At which strain along [010] under uniaxial stress does Ge2SiN4 (Pm) have a transverse strain of 0.39 %, within 0.04 %? This is determined with LDA calculations in CP2K 2026.2. The answer must come from runs at -2, -1, +1 and +2 %, since these are the only settings that can be computed.

The first run, at +1 %, gives -0.19 %. The value is too low. Since a crystal that is stretched in one direction usually shrinks across it, the next run uses -1 %, which gives 0.19 %. A straight-line estimate gives about -2.1 %. The nearest setting, -2 %, yields 0.37 %. This is close enough to 0.39 %. The search is complete.